Finding the biaxial strain in the (001) plane at which ZnSe (rock salt) has the desired volume per atom

The task is to find the biaxial strain in the (001) plane that gives ZnSe (rock salt) a volume per atom of 19.159 Å³ within 0.040 Å³. Each run is a TPSS calculation in VASP. Calculations can only be done at 0, +1, +2 and +3 %.

The first run, at 0 %, gives 18.712 Å³. So far the value is too low. The next setting follows from the fact that stretching a crystal usually gives it more volume, which points to +1 %. Its result is 18.943 Å³. Drawing a straight line through the last two results gives roughly +1.9 %. The next run is at +2 %, the nearest available setting, and gives 19.182 Å³. The value is acceptably close to 19.159 Å³, so no further runs are needed.